## Strain along [001] under uniaxial stress as a control parameter for the volume per atom of Cs2SnCl6 (Fm-3m)

For Cs2SnCl6 (Fm-3m), the strain along [001] under uniaxial stress is sought at which the volume per atom comes to 30.609 Å³, with a tolerance of 0.010 Å³. Each run is an r2SCAN+D3(BJ) calculation in VASP. Calculations are available only at 0, +0.8, +1.6 and +2.4 %.

The search starts at 0 %, where the result is 30.523 Å³. It is known that stretching a crystal usually gives it more volume. Given a result that is too low, the search continued with +0.8 %, which gave 30.616 Å³.

This result, 30.616 Å³ at +0.8 %, meets the target of 30.609 Å³, so the search ends after two runs. An interpolation between the calculated points puts exactly 30.609 Å³ at about +0.740 %.